The task is to pick from 12 crystals of two elements the one whose minimum direct gap comes within 0.10 eV of 7.09 eV. Calculations with WC in GPAW 26.7.0 are run for one candidate at a time. The crystal structures used here had been relaxed beforehand with another method, r2SCAN.

Before any calculation, the mean atomic mass of all candidates is known. It is listed below.

```
candidate           mean atomic mass (u)
GaAs (zinc blende)                  72.3
Cs2Se (Fdd2)                       114.9
ZrO2 (P4_2/nmc)                     41.1
Cs2Se (Pnma)                       114.9
Ta2O5 (Cmmm)                        63.1
Si3N4 (P6_3/m)                      20.0
Ta2O5 (Pmmn)                        63.1
SiGe (Cm)                           50.4
RbO (Immm)                          50.7
CdS (P6_3mc)                        72.2
BeO (P4_2/mnm)                      12.5
SiC (wurtzite)                      20.0
```

For crystals of two elements, earlier results indicate that mean atomic mass and minimum direct gap mostly run against each other. A higher mean atomic mass tends to mean a smaller value of minimum direct gap, and we let this steer the search.

Beginning with Cs2Se (Fdd2), we find 2.09 eV. Since the result is too low, we choose Si3N4, whose mean atomic mass of 20.0 u is lower. The calculation gives 4.42 eV. The value lies below the target, so the next candidate should have a lower mean atomic mass. We take BeO, with 12.5 u, and obtain 7.11 eV. The result meets the condition, so this is the crystal sought, found after three runs.